# Volume per atom of BAs (P6_3/mmc) as a function of biaxial strain in the (0001) plane

The question addressed here is at which biaxial strain in the (0001) plane the volume per atom of BAs (P6_3/mmc) comes to 18.6 Å³, allowing a deviation of 0.1 Å³. Calculations with LDA, run in CP2K, are used to answer it. Runs can be carried out at -3, -1.5, 0, +1.5 and +3 % and at no other settings.

The initial run is made at 0 % and gives 17.5 Å³.

The value so far was too low, and since stretching a crystal usually gives it more volume, the search moved to +3 %, which gave 18.6 Å³. This is within the tolerance of the target, so the search ended here after two runs.